Finding the pressure that gives Zr2HfO6 (I4/mmm) a chosen mean nearest-neighbour distance

Using PET-OMat-S in UPET, we will search for the pressure at which the mean nearest-neighbour distance of Zr2HfO6 (I4/mmm) comes to 2.193 Å, allowing a deviation of 0.001 Å. For this question, the allowed settings are 0, 1.5, 3, 4.5 and 6 GPa. A run at any other setting is not possible.

At 0 GPa, the first run comes out at 2.206 Å. So far the value is too high. Since pressure usually brings the atoms closer together, the next setting should lie on the side this points to, so we try 3 GPa. It gives 2.197 Å.

From the last two runs, a linear estimate puts the target at roughly 4.3 GPa. We take 4.5 GPa, the nearest available setting, and obtain 2.193 Å. We are now within the tolerance, which ends the search after three runs.